The question is at which share of Zn replaced by Cd the volume per atom of MgZn3O4 (Amm2) reaches 12.30 Å³, within 0.20 Å³. I answer it with SevenNet-l3i5 calculations in SevenNet 0.13.0. Only the following settings can be run: 0, 33.3, 66.7 and 100 %.

My first setting was 66.7 %, which gives 14.55 Å³. Too high. A single run gives no direction, so I added a run at 0 % and got 12.35 Å³. This value is acceptable, and I stopped the search.